Which of 11 crystals of space group R3m has a minimum direct gap of 1.91 eV, within 0.10 eV? To answer this, I calculated the minimum direct gap of one candidate after another with optB86b-vdW in VASP 6.6.1. From earlier calculations, I have the following values of volume per atom for the candidates.

```
candidate  volume per atom (Å³)
MoSe2                      20.5
KNbO3                      13.3
GeSnP2                     27.2
NaCNO                      13.9
MgScGaO4                   11.4
Cs4CdAsP                   45.3
Al2TeSe                    28.1
BN                          8.8
WS2                        18.0
WTeS                       21.2
GaInP2                     23.2
```

For crystals of space group R3m, earlier calculations show that the minimum direct gap mostly falls as the volume per atom rises: a larger volume per atom usually comes with a smaller minimum direct gap. This guided my choice.

For the first candidate, MoSe2, the calculation gives 1.50 eV.

Because this is too low, I picked WS2 next, with a smaller volume per atom (18.0 Å³). The calculation yields 1.89 eV.

With this result, the crystal meets the target value 1.91 eV, and no further candidates were needed.